Screening crystals of two elements by mean nearest-neighbour distance

Among 11 crystals of two elements, we look for a mean nearest-neighbour distance of 2.56 Å with a tolerance of 0.03 Å. The mean nearest-neighbour distance of each candidate is calculated with SevenNet-l3i5+D3(BJ) in SevenNet, one at a time. The mean atomic mass is known for all candidates and is given below.

| candidate | structure | mean atomic mass (u) |
|---|---|---|
| Mg3As2 | P-3m1 | 44.6 |
| SiBr3 | C2/m | 66.9 |
| CdCl2 | P-4m2 | 61.1 |
| HgBr | I4/mmm | 140.2 |
| GaTe | C2/m | 98.7 |
| AlSe | C2/m | 53.0 |
| Al2O3 | C2/m | 20.4 |
| GaN | wurtzite | 41.9 |
| GeP | C2/m | 51.8 |
| Al2O3 | Pbcn | 20.4 |
| HfS3 | P2_1/m | 68.7 |

To decide which candidate to try, we use what is known about crystals of two elements. Earlier results show that those with a higher mean atomic mass mostly have a larger mean nearest-neighbour distance.

1. We start with GeP, which gives 2.35 Å.
2. Too low. Following the rule of thumb, we pick HfS3, with a higher mean atomic mass of 68.7 u. The result is 2.33 Å.
3. HfS3 gives a result further from the target, although the rule of thumb suggested otherwise. Other factors besides the mean atomic mass play a role. The search continues. To raise the result, we choose a higher mean atomic mass. The candidate GaTe (98.7 u) gives 2.55 Å.

This result is within the tolerance, so this is the crystal being sought.